**Screening crystals that contain magnesium for a chosen band gap**

Using rev-vdW-DF2 in CP2K, we calculate the band gap of 13 crystals that contain magnesium one at a time until we find one that reaches 2.23 eV within 0.20 eV. The geometries entering these calculations come from a prior relaxation with PBEsol. We already know the mean atomic mass of all the candidates, and it is given in the following table.

| candidate | structure | mean atomic mass (u) |
|---|---|---|
| MgGeN2 | R-3m | 31 |
| Mg2Cd3SeS4 | Imm2 | 59 |
| Mg2CuSn | F-43m | 58 |
| MgAlPO5 | P2_1/c | 20 |
| Mg2Sn3SeS4 | Imm2 | 61 |
| Mg2Pb2SeS3 | P3m1 | 80 |
| K2Mg2SbP | Imma | 47 |
| MgScSe2I | I-4m2 | 71 |
| MgZn2O3 | P3m1 | 34 |
| K4Mg4Sb3P | I4mm | 54 |
| Mg4Ta2O9 | P-3c1 | 40 |
| MgHfAl2O6 | P4/mmm | 35 |
| Mg2TiO4 | spinel | 23 |

Earlier results for crystals that contain magnesium show that those with a higher mean atomic mass mostly have a smaller band gap, and this guides our choice among the candidates. Beginning with K4Mg4Sb3P, we find a band gap of 1.17 eV. Since the value is too low, the search turns to a lower mean atomic mass, choosing K2Mg2SbP (47 u). It gives 1.34 eV. To raise the result, a candidate with a lower mean atomic mass is selected: MgHfAl2O6 (35 u), giving 2.13 eV. Since this is within the tolerance of the target, this crystal is the one we were looking for.